The target is a lattice parameter c of 10.356 Å ± 0.070 Å for P (R-3m). The pressure is varied and each setting is evaluated with HSE06+D3 in VASP 6.6.1. Calculations are available only at the following settings: 0, 2, 4 and 6 GPa.

An initial run at 0 GPa gives 11.184 Å. It is known that pressure usually shortens the lattice parameters. As the value so far is too high, the search moves to 4 GPa, which gives 10.078 Å. The target lies between the results at 0 GPa and 4 GPa. So the next run is at 2 GPa, between them. It gives 10.392 Å. The setting 2 GPa yields 10.392 Å, which satisfies the target of 10.356 Å. Three runs were needed. Interpolation between runs gives exactly 10.356 Å at about 2.23 GPa.